Finding a crystal with a target Young's modulus among crystals that contain indium

The question is which of 11 crystals that contain indium has a Young's modulus of 283.9 GPa, within 10.0 GPa. The Young's modulus is calculated for one candidate at a time with PBEsol in VASP 6.6.1. For each candidate we already have the formation energy from earlier calculations:

| candidate | structure | formation energy (eV/atom) |
|---|---|---|
| GaIn2As2P | I-4m2 | −0.222 |
| Sc3Ga2InN6 | P3m1 | −1.051 |
| Li2InPt | F-43m | −0.564 |
| Al2GaInSb2As2 | Pmm2 | −0.183 |
| InCuGe | half-Heusler | 0.228 |
| Ga2InCu | P4/mmm | 0.122 |
| ScAlIn2N4 | P2/m | −0.680 |
| In2BAsP2 | P3m1 | 0.156 |
| In2BiAs | P-4m2 | −0.026 |
| In2Cu3RhO6 | C2/m | −1.029 |
| InAuO2 | R-3m | −1.036 |

Earlier results show that, for crystals that contain indium, those with a higher formation energy mostly have a lower Young's modulus. The choice of candidates follows this.

First up is In2BiAs, and its Young's modulus is 46.2 GPa.

That is too low, so the next candidate should have a lower formation energy: Sc3Ga2InN6, with −1.051 eV/atom. It gives 286.0 GPa.

This crystal matches the target within tolerance, which ends the search.